Strain along [0001] under uniaxial stress and the density of states near the Fermi level of FeCoNi (P3m1)

The aim is to find the strain along [0001] under uniaxial stress for which FeCoNi (P3m1) has a density of states near the Fermi level of 1.36 states/eV per atom, to within 0.01 states/eV per atom. Calculations with LDA, carried out in SIESTA 5.4.2, serve this purpose. The atomic positions and cell shapes were taken from earlier relaxations carried out with PBEsol. Calculations can be performed only at the following settings: -2, -1, 0, +1 and +2 %.

The first run, at +2 %, gives 1.29 states/eV per atom. Because the initial run employed an extreme setting and its result fell short of the target, the search can continue in one direction only. The setting 0 % is taken next and yields 1.35 states/eV per atom. The value falls within the accepted tolerance, which brings the search to an end after two runs.